The aim is to find the pressure at which Mn (bcc) has a maximum atomic spin moment of 0.01 μB, to within 0.04 μB. The runs use PBE in FLEUR MaX-R8.1. These calculations start from structures that had already been relaxed with PBEsol. We can only run the calculations at 0, 3, 6 and 9 GPa.

The search opens with a run at 0 GPa, which gives 0.72 μB.

The value from the first run, made at the extreme setting, is too high. With only one direction left, we take 6 GPa next. The result is 0.61 μB.

The step helped but was too small. A run further along, at 9 GPa, gives 0.00 μB.

That result is close enough to the target of 0.01 μB, and we stop after three runs.

If exactly 0.01 μB were needed, interpolation between the runs points to about 8.95 GPa.

For reference, here are all the runs from this search, in the order they were carried out:

```
pressure (GPa)  max. spin moment of an atom (μB)
0                                           0.72
6                                           0.61
9                                           0.00
```